### Finding the strain along [001] under uniaxial stress that gives Ba2MgWO6 (Fm-3m) a chosen density

For Ba2MgWO6 (Fm-3m), I searched for the strain along [001] under uniaxial stress that gives a density of 7.076 g/cm³ within 0.007 g/cm³, using calculations with PBE in SIESTA. The settings available to me were -4.5, -3, -1.5 and 0 %, and no others.

I started at -1.5 % and got 7.031 g/cm³. Because stretching a crystal usually lowers its density, and my value was too low, I tried -3 % next and obtained 7.076 g/cm³. That is close enough to the target of 7.076 g/cm³, and the search ended after two runs.